For Ag6SnSb (Pmm2), we search for the biaxial strain in the (001) plane that gives a density of 9.792 g/cm³ within 0.010 g/cm³. The calculations use PBEsol in VASP. Only the settings 0, +1, +2 and +3 % are open to calculation.

We start at +1 % and obtain 9.941 g/cm³. The value so far is too high. Since stretching a crystal usually lowers its density, the next run moves to +3 %, which gives 9.789 g/cm³. With this value inside the tolerance, no further run is needed. Between the runs, the value of exactly 9.792 g/cm³ corresponds to about +2.96 %.